### Selecting among crystals that contain sulfur by their volume per atom

The question addressed here is which of 14 crystals that contain sulfur reaches a volume per atom of 18.120 Å³, allowing a deviation of 0.300 Å³. Candidates were calculated singly with PET-OMAD-S in UPET. The table below lists the mean atomic mass of each candidate, which is already known.

```
candidate     structure  mean atomic mass (u)
ZnCd2Te2S          Imm2                 96.24
Li2CuAgS2         P-4m2                 41.57
Zn3Cd3TeS5         P3m1                 68.44
CdPbS2               Cm                 95.93
MgZnS2            P-4m2                 38.45
Cd4SeS3            Amm2                 78.10
NaLiSc2S4        P4/mmm                 31.01
Ca4Se3S           Pm-3m                 53.66
ZnCd2HgSe2S2       Aem2                 89.11
PtSn3S8            R-3m                 67.31
Nb3Cu2TeS6         Amm2                 60.48
Zn4TeS3           P-43m                 60.66
TiMoS4             Cmmm                 45.34
Ge4TeSeS2            Cm                 70.15
```

Earlier results for crystals that contain sulfur show that those with a higher mean atomic mass mostly have a larger volume per atom. This tendency guides the choice of the next candidate.

A first calculation on Zn4TeS3 yields 21.257 Å³. To lower the result, a candidate with a lower mean atomic mass is needed. Li2CuAgS2, at 41.57 u, gives 15.509 Å³. Linear estimate from the last two results: a mean atomic mass of about 50.24 u. The closest remaining candidate is Ca4Se3S, at 53.66 u. It gives 24.516 Å³. The last two results define a straight line. It reaches the target at a mean atomic mass of about 45.07 u. Among those left, TiMoS4 is closest, at 45.34 u, and gives 18.326 Å³. Since the value is within the tolerance, this crystal is identified as the one sought, and no further candidates need to be examined.